### Finding the share of Al replaced by In that gives MnAl2Co (P4/mmm) the wanted maximum atomic spin moment

To find the share of Al replaced by In that brings the maximum atomic spin moment of MnAl2Co (P4/mmm) to 2.639 μB, within a tolerance of 0.080 μB, a sequence of PBE calculations was run with VASP 6.6.1. It should be kept in mind that the available settings are limited to 0, 25, 50, 75 and 100 %.

At 0 %, the initial calculation yields 1.689 μB. A value that is too low at the very end of the range leaves only the settings on one side to be tried, and the search accordingly moved to 25 %, where the result was 1.949 μB. The last two results, joined by a straight line, point to a setting of about 91 %. The nearest one, 100 %, gives 3.275 μB. Linear estimation from the two most recent results places the target near 64 %. The closest setting on offer is 75 %, where the result is 3.139 μB. The target lies between the results at 25 % and 75 %, so the next run is made at 50 %, in between, and gives 2.588 μB. As this result falls within the tolerance around the target of 2.639 μB, the search stopped at this point.

All of the runs mentioned in this section appear in the table below, listed in the order they were performed.

```
share replaced (%)	max. spin moment of an atom (μB)
0	1.689
25	1.949
100	3.275
75	3.139
50	2.588
```